The search covers 12 crystals of space group I4/mmm that contain silicon, with the goal of a formation energy of -0.61 eV/atom within 0.02 eV/atom. One candidate at a time is calculated with PET-OMAD-S, run in UPET.

Previous calculations supply the mean nearest-neighbour distance of all candidates, as shown in the table below.

```
candidate,mean nearest-neighbour distance (Å)
LaCu2Si2,2.55
YRu2Si2,2.51
YCu2Si2,2.48
Re2Si,2.55
YAu2Si2,2.56
Al2Si,2.74
W2Si3,2.59
LaScSi,2.95
Ti2CdSi,2.75
ScCu2Si2,2.42
SrAg2Si2,2.63
HfPd2Si2,2.45
```

In earlier results for crystals of space group I4/mmm that contain silicon, candidates with a larger mean nearest-neighbour distance have mostly had a higher formation energy. This is used here to narrow the choice.

We begin with YCu2Si2, for which the calculation gives -0.66 eV/atom.

To raise the value toward the target, we move to a larger mean nearest-neighbour distance with LaCu2Si2, whose mean nearest-neighbour distance is 2.55 Å. Its result is -0.61 eV/atom.

This crystal is therefore the one that was looked for, and the search ends here.